Using r2SCAN in VASP 6.6.1, we will search for the pressure at which the lattice parameter b of Al2CoNi (P2_1) comes to 4.4873 Å, allowing a deviation of 0.0030 Å. Before you choose, check which settings are available. The calculations exist only for 0, 3, 6 and 9 GPa.

As a first run, we take 0 GPa. This gives 4.5563 Å. So far the value is too high. Since pressure usually shortens the lattice parameters, the next setting should lie on the side this points to, so we try 6 GPa. It gives 4.5084 Å. Using a straight line through the two latest results, the estimate is about 8.6 GPa. The closest setting we can use is 9 GPa, and it yields 4.4870 Å. Since this lies within the tolerance, no further runs are needed.